At which strain along [0001] under uniaxial stress does the minimum direct gap of Sc2GaInO6 (R3) reach 3.281 eV, within 0.010 eV? This is answered here by calculations with PBE in SIESTA 5.4.2. The crystal structures were relaxed beforehand with PBEsol, a different method from the one used for the values here. Calculations are available only at the following settings: -3, -2, -1 and 0 %.

At 0 %, the starting point, the result is 3.497 eV. The search began at one boundary of the settings, where the value proved too high. Moving to the only side left, it tries −1 % and finds 3.432 eV.

Drawing a straight line through the last two points gives about −3.3 % for the target. The nearest setting we can use is −3 %. It gives 3.277 eV. This is close enough to 3.281 eV to stop, after three runs in total.

For reference, the runs described in this section are listed below in the order they were performed.

```
strain (%)  minimum direct gap (eV)
0                             3.497
−1                            3.432
−3                            3.277
```